### Screening of point defects in crystals that contain sulfur for change in volume per atom

The search seeks, among 13 point defects in crystals that contain sulfur, one with a change in volume per atom of -1.15 % to within 0.10 %, calculating each candidate in turn with PBE+D3(BJ) in VASP. The distance to the site's neighbours of each candidate, known from earlier calculations, is listed below.

```
candidate   crystal structure                                              defect  mean distance to neighbours (Å)
W3MoSe3S5                  Cm                          Bi-doped, cell of 24 atoms                            2.866
Al2SeS                  P-6m2                          Sn-doped, cell of 32 atoms                            2.582
GaIn3Se3S                P3m1  16.7% Sb, −1.5% biaxial strain in the (0001) plane                            2.754
ZrHfSeS3                 P3m1                          Sb-doped, cell of 36 atoms                            2.934
MoSeS                    P3m1                                               25% V                            2.362
NbW3S8                  P-6m2                           P-doped, cell of 36 atoms                            2.424
Zr2TiSe3S3               P3m1                          Bi-doped, cell of 36 atoms                            2.760
VWS4                    P-6m2                          Cr-doped, cell of 24 atoms                            2.324
HfTi4Se5S5               P3m1                                            6.67% As                            2.527
W4SeS7                   P3m1                           I-doped, cell of 48 atoms                            2.794
WMoSeS3                  P3m1                                            16.7% Nb                            2.495
HfSeS                    P3m1                          Br-doped, cell of 27 atoms                            2.784
ZrPdWS6                    Cm                          Cl-doped, cell of 27 atoms                            2.560
```

Earlier results for point defects in crystals that contain sulfur show that those with a larger distance to the site's neighbours mostly have a larger change in volume per atom, which guides the choice of candidates.

The first candidate, Bi-doped W3MoSe3S5, gives a change in volume per atom of 2.58 %. The value is too high. Cr-doped VWS4 is calculated next, because its distance to the site's neighbours of 2.324 Å is smaller. The result is -1.27 %. A straight line through the last two results puts the target at a distance to the site's neighbours of about 2.341 Å. Of those left, MoSeS with 25% V comes nearest (2.362 Å) and gives -1.18 %. It is thus the crystal sought, found after three runs.